**Density of Zn2SnPb (Pm) as a function of biaxial strain in the (001) plane**

At which biaxial strain in the (001) plane does Zn2SnPb (Pm) have a density of 8.30 g/cm³, within 0.02 g/cm³? To be answered by optB86b-vdW calculations in VASP. Runs are available only at -2, -1, 0, +1 and +2 %.

First run at 0 % gives 8.45 g/cm³. The result is too high, and stretching a crystal usually lowers its density. That points to +1 %, which was run next and gives 8.37 g/cm³. Estimate by straight line: +1.9 %. Next run at +2 %: 8.29 g/cm³. The result is close enough to 8.30 g/cm³. Search ends.